This entry searches 14 crystals of space group I4/mmm that contain palladium for a formation energy of −0.449 eV/atom within 0.040 eV/atom. Each candidate is calculated in turn with r2SCAN in the unnamed code.

Known volume per atom of the candidates, from earlier calculations:

```
candidate,volume per atom (Å³)
MnCo5Pd2,12.46
LaPd2As2,19.57
InPd4Sn2Sb,20.66
Au2Pd,16.61
NbPd3,15.27
LaGa2Pd2,19.71
TiPd2,15.23
CaPd2P2,16.66
Cu2PdH2,8.82
V3Pd2,13.90
Pd3Pt,14.98
InCuPd2,15.22
CoPd8,14.64
Na2PdI2Br4,32.57
```

Earlier results for crystals of space group I4/mmm that contain palladium show that those with a larger volume per atom mostly have a lower formation energy. This trend guides the choice of candidates, and it applies only to crystals of space group I4/mmm that contain palladium.

A first calculation for TiPd2 yields −0.657 eV/atom. This is too low, so a crystal with a smaller volume per atom is next: MnCo5Pd2, with 12.46 Å³. It gives −0.040 eV/atom. By linear estimate from the last two results, the target lies near a volume per atom of 14.30 Å³. The closest remaining candidate, CoPd8 at 14.64 Å³, gives −0.033 eV/atom. The result for CoPd8 moved away from the target, against the rule of thumb, so the volume per atom is not all that counts. The search continues. The next candidate, InCuPd2, has a larger volume per atom of 15.22 Å³ and gives −0.447 eV/atom. The search stops here, since this crystal meets the target. Total: four runs.